At which pressure does the Fermi velocity of HfTaN2 (P-6m2) come to 5.101 ×10⁵ m/s, within 0.006 ×10⁵ m/s? We determine this with rSCAN in VASP 6.6.1. Only the settings 0, 2, 4, 6 and 8 GPa are open to calculation.

The first run, at 0 GPa, gives 4.989 ×10⁵ m/s.
A first result below the target at the outermost setting leaves only one direction open. The search therefore turns to 2 GPa and finds 5.017 ×10⁵ m/s.
The last two runs, joined by a straight line, point to about 8.0 GPa. At 8 GPa, the nearest available setting, the result is 5.099 ×10⁵ m/s.
The result meets the target within the tolerance, and the search stops after three runs.